The task is to find, among 11 crystals that contain yttrium, one whose elastic constant C12 equals 146.74 GPa within 4.00 GPa. Calculations with MACE-MPA-0 in MACE 0.3.16 are done one candidate at a time. Earlier calculations give the formation energy for every candidate. The following table lists them.

```
candidate	formation energy (eV/atom)
YMnBi2 (I4/mmm)	-0.28
YSc2InN4 (P4mm)	-1.29
LuY2ScO6 (P3m1)	-3.64
KYHf2O6 (P4/mmm)	-3.33
Y2Sc2AlN5 (R3m)	-1.61
YScGaN3 (P3m1)	-1.18
YAlAu (half-Heusler)	-0.59
LuYO3 (P-3m1)	-3.70
YTiSO6 (P312)	-2.34
YTaN2 (P6_3/mmc)	-1.51
Y3MgO (Pm-3m)	-1.26
```

Earlier results suggest a rule that holds for crystals that contain yttrium. Where the formation energy is higher, the elastic constant C12 is mostly lower. We follow this rule in choosing candidates.

The search starts with YMnBi2, which gives 48.58 GPa. The result lies below the target. We therefore turn to a crystal with a lower formation energy: YTiSO6, at -2.34 eV/atom. Its value is 101.25 GPa. This is too low. The next candidate should have a lower formation energy. We take LuY2ScO6, with a formation energy of -3.64 eV/atom. It gives 145.34 GPa. This crystal meets the requirement, and the search ends.